### Which of the crystals of space group C2/m meets a Young's modulus target

Of 15 crystals of space group C2/m, which reaches a Young's modulus of 273 GPa (tolerance 10 GPa)? Each candidate is calculated in turn with SevenNet-0 in SevenNet 0.13.0.

Known volume per atom per candidate, taken from previous calculations:

| candidate | volume per atom (Å³) |
|---|---|
| ZrHfSi4 | 16.645 |
| HfWO5 | 14.504 |
| YSc2Al2N5 | 11.177 |
| TaNbC2 | 11.346 |
| ReW7 | 16.075 |
| Sc6GaInN8 | 11.489 |
| Ti2SiGeO8 | 9.780 |
| Co2PdPt | 13.500 |
| Sc6InBiN8 | 12.172 |
| Zr2Nb3N5 | 11.580 |
| Ti4CN3 | 9.724 |
| Al5Cu3Au2 | 15.462 |
| Sc5In2N7 | 11.857 |
| LuNiAg2O4 | 14.056 |
| Hf2V2WMo | 17.398 |

Earlier results for crystals of space group C2/m show that a larger volume per atom mostly goes with a lower Young's modulus. This guides the choice of the next candidate.

Starting with Al5Cu3Au2, the Young's modulus comes out as 63 GPa.

Being below the target, this result points to a crystal with a smaller volume per atom. Ti4CN3, whose volume per atom is 9.724 Å³, gives 390 GPa.

Linear estimate from the last two results: volume per atom about 11.777 Å³. Closest remaining candidate Sc5In2N7 (11.857 Å³) gives 238 GPa.

The last two results, joined by a straight line, place the target near a volume per atom of 11.366 Å³. Of the remaining candidates, TaNbC2 (11.346 Å³) is closest. Result 349 GPa.

From a linear estimate the target lies at a volume per atom of about 11.696 Å³. Zr2Nb3N5, with 11.580 Å³, comes nearest of those left and gives 219 GPa.

A smaller volume per atom should raise the result. Candidate Sc6GaInN8 (11.489 Å³) gives 264 GPa.

The target was 273 GPa, and this crystal meets it. Search stopped after six runs.